**What biaxial strain in the (0001) plane gives HfTi6C7 (R-3m) the density we are after**

Calculations with GFN1-xTB, run in tblite, are used to find the biaxial strain in the (0001) plane that brings the density of HfTi6C7 (R-3m) to 6.73 g/cm³, allowing 0.02 g/cm³ either way. The choice is limited, as the calculations can be carried out only at -4.5, -3, -1.5 and 0 %.

We begin at 0 %, which yields 6.47 g/cm³. Because stretching a crystal usually lowers its density, a value that is too low points towards −3 %. Running that setting yields 6.72 g/cm³. This falls within the tolerance of the target, and the search ends after two runs.